### ZrHf2TiS8 (P-42m): adjusting pressure to reach a chosen band gap

This section searches for the pressure that brings the band gap of ZrHf2TiS8 (P-42m) to 0.44 eV, within 0.01 eV. All runs use LDA in GPAW 26.7.0. The calculations are possible at 0, 2.5, 5, 7.5 and 10 GPa and at no other setting.

We start at 0 GPa and obtain 0.52 eV. I start at one end of the range, and the result is too high. This leaves settings on one side only. With 2.5 GPa, the value becomes 0.48 eV.

The last two runs suggest, by a straight line, that the target lies at about 5.0 GPa. We therefore run at 5 GPa, the closest available choice, and get 0.45 eV. Since the value is within the tolerance, the search ends.

Here are all the runs described above, listed from first to last:

```
pressure (GPa)  band gap (eV)
0                        0.52
2.5                      0.48
5                        0.45
```